Among 12 crystals of three elements, I want the one whose elastic constant C12 comes to 34.99 GPa within 2.00 GPa. The elastic constant C12 is calculated with PBE+D3 in CP2K, candidate by candidate.

Table of mean nearest-neighbour distance for the candidates, taken from earlier calculations:

```
candidate     structure  mean nearest-neighbour distance (Å)
In2SeS            P-3m1                               2.6097
ZnCdTe2            P3m1                               2.7142
Al2TeSe2           R-3m                               2.5812
HgPbSe2             R3m                               2.7262
K2IBr            P4/mmm                               3.6118
ZnHg2Te3          I-4m2                               2.7588
CdHgI4            P-4m2                               2.8441
Ca4SbAs            I4mm                               3.0672
Al3As2P            P3m1                               2.4187
LiAgS      half-Heusler                               2.5577
GaInS2              R3m                               2.4546
SnPbBr6              R3                               2.7252
```

In earlier results for crystals of three elements, mean nearest-neighbour distances and elastic constants C12 mostly move in opposite directions, a larger mean nearest-neighbour distance with a lower elastic constant C12. That guides which candidate I try.

The first crystal I calculate is CdHgI4, with an elastic constant C12 of 3.74 GPa. Too low, so next a crystal with a smaller mean nearest-neighbour distance: Al3As2P, at 2.4187 Å. It gives 45.69 GPa. Drawing a straight line through the last two points, I expect the target near a mean nearest-neighbour distance of 2.5272 Å. I take LiAgS (2.5577 Å) and get 46.32 GPa. LiAgS does not follow the guide: its result is further off. So mean nearest-neighbour distance is not the only thing that matters, and I continue. Since the value is too high, I pick ZnHg2Te3, whose mean nearest-neighbour distance is larger at 2.7588 Å. Result: 25.12 GPa. Linear estimate: a mean nearest-neighbour distance of about 2.6652 Å. Among the remaining crystals ZnCdTe2 comes closest at 2.7142 Å. It gives 33.63 GPa. It matches 34.99 GPa within the tolerance, so this is the crystal I wanted.